### The pressure at which AuSn8Sb (C222) reaches a chosen lattice parameter b

For AuSn8Sb (C222), the lattice parameter b is to be brought to 12.1732 Å, within 0.0300 Å, by choosing the pressure. Calculations with r2SCAN in the unnamed plane-wave code at different settings settle the question. Here the available settings are 0, 2, 4 and 8 GPa, and results exist for no others.

The search opens with a run at 0 GPa, which gives 12.5288 Å. We know that pressure usually shortens the lattice parameters. With the value so far too high, this tells us to continue with 4 GPa, and that run yields 12.1658 Å. This meets the target of 12.1732 Å: at 4 GPa the result is 12.1658 Å, after two runs in all.